We search for the thickness of a film with (11-20) faces at which the band gap of MgCdS2 (P3m1) reaches 3.45 eV within 0.01 eV, computing each run with HSE06@PBE in GPAW. The crystal structures stem from an earlier relaxation with r2SCAN. Runs are possible only at 6.1, 8.1, 10.2 and 12.2 Å, and the search therefore stays within this set.

Starting at 12.2 Å, we find 3.25 eV. With the first setting at the edge of the range and its value too low, the search has only one direction to go. It proceeds to 10.2 Å, which gives 3.32 eV.

Since the last step helps but does not reach the target, we move on to 6.1 Å and find 3.52 eV. The runs at 6.1 Å and 10.2 Å enclose the target. We place the next run at 8.1 Å and get 3.46 eV. This is close enough to the target of 3.45 eV, and the protocol ends after four runs.